Tuning the change in volume per atom of LiBr (rock salt) through the pressure

This search targets a change in volume per atom of -26.6 % (within 0.8 %) for LiBr (rock salt) by varying the pressure. All runs use PET-OMAD-S in UPET 0.3.1. The settings available to me were 5, 10, 15 and 20 GPa, and I have no results in between.

The initial run at 5 GPa gives a value of -12.0 %.

I began at an extreme of the setting range and obtained a value above the target. That left settings on one side only, and I continued with 15 GPa, which yielded -24.1 %.

Moving on in the same direction to 20 GPa, since the last step fell short, I find -28.0 %.

I end this search without a suitable setting. The target of -26.6 % falls between the results of the neighbouring settings 15 GPa and 20 GPa, and both lie outside the tolerance. The better of them is 20 GPa, giving -28.0 %. A straight-line estimate between them puts the target near 18.2 GPa.